For MgZnO2 (P-4m2) I look for the biaxial strain in the (100) plane that brings the strain normal to the plane to -1.471 % within 0.200 %. The runs are rigid-ion Morse calculations done in LAMMPS 22 Jul 2025. The available settings are limited to -1.6, -0.8, +0.8 and +1.6 %. No other settings can be run.

The run at -1.6 % comes first and gives 1.707 %. With the value too high at this point, I use the fact that a crystal that is stretched in a plane usually gets thinner across it. Accordingly I run -0.8 % next, which gives 0.831 %. Drawing a straight line through the two latest results, I expect the target at roughly +1.30 %. The nearest setting I can use is +1.6 %. It gives -1.488 %. The result falls inside the tolerance, and I stop the search at this point.